### The biaxial strain in the (10-10) plane at which ScInO3 (R3c) reaches a target strain normal to the plane

We search for the biaxial strain in the (10-10) plane that sets the strain normal to the plane of ScInO3 (R3c) to -0.4 % within 0.1 %. Each run uses MACE-MPA-0 in MACE. Calculations are available only at -1, -0.5, +0.5 and +1 %.

The first run, at +1 %, gives -0.9 %. The current result is too low. It is known that a crystal that is stretched in a plane usually gets thinner across it. This points to -0.5 %, which yields 0.4 %. We draw a straight line through the last two results. It reaches the target at about +0.42 %. At +0.5 %, the nearest option, we obtain -0.4 %. The result -0.4 % at +0.5 % lies within the tolerance. The search ends after three runs.